The task is to find the biaxial strain in the (0001) plane that gives NbSe2 (P6_3/mmc) a strain normal to the plane of 0.606 %, to within 0.060 %. The strain normal to the plane is calculated with r2SCAN+D3(BJ) in VASP. The available runs are limited to -1, -0.5, +0.5 and +1 %.

The search starts at +1 %, where the value is -0.563 %. At this stage the value is too low. Because a crystal that is stretched in a plane usually gets thinner across it, the search moves to +0.5 %. The result is -0.293 %.

A straight line through the last two runs reaches the target at about -1.16 %. The nearest available setting is -1 %, and it gives 0.632 %. This lies within the tolerance. The search ends here.

The table below lists all runs described above in the order in which they were made.

```
strain (%)  normal strain (%)
1                      -0.563
0.5                    -0.293
-1                      0.632
```